At which biaxial strain in the (001) plane does the volume per atom of MnZnSe2 (C2/m) reach 18.25 Å³, within 0.04 Å³? To answer this I ran calculations with PBEsol in GPAW. Runs are possible only at the following settings: -2, -1, 0, +1 and +2 %.

A first run at 0 % gave a value of 18.63 Å³. It is known that stretching a crystal usually gives it more volume. As the value was too high, the next run used -2 %, and the result was 18.23 Å³. As this is within the tolerance, no further runs were needed. The search took two runs in total.